The question considered here is which share of Ag replaced by Pt brings the density of Ag2Au (C2/c) to 13.52 g/cm³, to within 0.40 g/cm³. It is answered by calculations in CP2K with PBEsol. Runs were possible at 0, 25, 50, 75 and 100 % only, and the discussion below is confined to these settings.

At 50 %, the initial calculation yields a value of 17.09 g/cm³. As the value exceeds the target and the direction of change is not yet known, a second run is carried out at 100 %. It gives 20.68 g/cm³. Linear estimation from the two latest runs suggests a setting of about 0 %. The nearest available choice, 0 %, is calculated next and yields 13.61 g/cm³. As this value is within the tolerance of the target, the search is concluded, having required three runs in total.